The aim was to find the biaxial strain in the (0001) plane at which the volume per atom of MoTeSe (R3m) reached 20.912 Å³, within 0.070 Å³. This was determined by calculations with PBE+D3(BJ) in GPAW. Only the settings -2.4, -1.2, 0, +1.2 and +2.4 % were open to calculation.

The first run, at 0 %, gave 21.637 Å³. The value so far was too high. Since stretching a crystal usually gives it more volume, the next run used −2.4 %, which gave 20.934 Å³. This was within the tolerance, and the search ended.